The search covers 10 crystals of three elements. Target: a formation energy of -0.25 eV/atom, within 0.03 eV/atom. Each run is one PBE calculation in VASP 6.6.1 for one candidate. For every candidate, we already know the mean atomic mass:

\begin{tabular}{lrr}
\hline
candidate & structure & mean atomic mass (u) \\
\hline
Ag3PO4 & C2/c & 52.32 \\
Sm6Co2Sn & Immm & 126.53 \\
Hf2SiGe & Pmmm & 114.42 \\
V4Ir7Ge6 & Im-3m & 116.77 \\
BaAg2O2 & P-3m1 & 77.01 \\
La3TiO6 & P3m1 & 56.06 \\
WSiAs & P4/nmm & 95.62 \\
Zn2AlPt3 & P4/mmm & 123.83 \\
Zr2NiAs2 & P6\_3/mmc & 78.20 \\
Y10In3Ni & P6\_3/mmc & 92.30 \\
\hline
\end{tabular}

In crystals of three elements, mean atomic mass and formation energy mostly rise together: a higher mean atomic mass goes with a higher formation energy. Earlier results show this, and we use it here.

For La3TiO6, the first candidate, the formation energy is -3.13 eV/atom. Too low. We move to a higher mean atomic mass and pick Sm6Co2Sn, whose mean atomic mass is 126.53 u. This gives -0.27 eV/atom. This is the crystal we wanted. It took two runs.